**Finding the biaxial strain in the (0001) plane at which Y3Sc3InN7 (R3m) reaches a wanted mean nearest-neighbour distance**

Using VASP with PBEsol, we search for the biaxial strain in the (0001) plane at which the mean nearest-neighbour distance of Y3Sc3InN7 (R3m) equals 2.3409 Å, allowing 0.0020 Å. Runs can be performed at -1.5, -0.75, 0, +0.75 and +1.5 %, but not at any intermediate setting.

Starting at -0.75 %, we obtain 2.3140 Å. The result so far is too low. Since stretching a crystal usually moves its atoms apart, we move to 0 %, which gives 2.3229 Å. Drawing a straight line through the latest two points puts the target near +1.52 %. At +1.5 %, the closest setting, the result is 2.3407 Å. That result meets the target of 2.3409 Å within the tolerance, and we stop after three runs.